Which of the crystals that contain tin has the minimum direct gap we need

To find which of 11 crystals that contain tin has a minimum direct gap within 0.100 eV of 1.054 eV, I calculated the candidates in turn with r2SCAN, using VASP. From earlier calculations, the volume per atom of each candidate is already known:

| candidate | volume per atom (Å³) |
|---|---|
| SiGeSnSe6 (Cc) | 28.628 |
| Hf2SiSnO8 (Cmm2) | 11.091 |
| ZrPtSn2S8 (C2/m) | 22.893 |
| Si3Sn3N8 (C2) | 12.093 |
| SiSn (R-3m) | 27.082 |
| Mg4ZrSnO8 (P2/m) | 11.253 |
| MnSnO3 (R-3) | 12.067 |
| Sn3PbTe4 (Pm-3m) | 33.007 |
| NaScSn2O6 (P4/mmm) | 12.587 |
| CdGe2SnO7 (C2) | 12.960 |
| BaSr2Sn3O9 (P4/mmm) | 13.676 |

From what we already know about crystals that contain tin, a smaller minimum direct gap usually comes with a larger volume per atom. That guided the next pick. I began with Sn3PbTe4 and found a minimum direct gap of 0.164 eV. Too low. Next I took SiSn, whose volume per atom is smaller (27.082 Å³), and got 0.713 eV. From a linear estimate based on the last two results, the target should be near a volume per atom of 23.402 Å³. The closest remaining candidate is ZrPtSn2S8, at 22.893 Å³, which gave 1.078 eV. So this one fits, and I did not need to look further.